# Searching among crystals that contain tin for a given mean nearest-neighbour distance

Our task is to find, among 10 crystals that contain tin, a crystal whose mean nearest-neighbour distance equals 2.755 Å within 0.030 Å. Calculations with r2SCAN in the unnamed code are carried out for one candidate at a time.

We have at our disposal the mean atomic mass of each candidate, listed in the table below.

| candidate | structure | mean atomic mass (u) |
|---|---|---|
| CdCu2SnO4 | P312 | 53 |
| Ni3Sn2Sb2 | C2/m | 94 |
| GeSnO4 | P2/c | 43 |
| Li6WSnS8 | P-42m | 38 |
| Ge2SnC3 | Imm2 | 50 |
| BaSnP2O8 | C2/m | 37 |
| Mg3ZnSn2O8 | R-3m | 36 |
| SnPb2S3 | Immm | 105 |
| In2Cu2SnSb | P-4m2 | 100 |
| Si2SnC | R3m | 47 |

Earlier results for crystals that contain tin show that those with a higher mean atomic mass mostly have a larger mean nearest-neighbour distance as well. This guides the choice of the next candidate.

The first calculation, for GeSnO4, yields a mean nearest-neighbour distance of 1.904 Å. Too low a value calls for a higher mean atomic mass. The next candidate is In2Cu2SnSb, at 100 u, and it yields 2.768 Å. This meets the requirement, and the search is complete after two runs.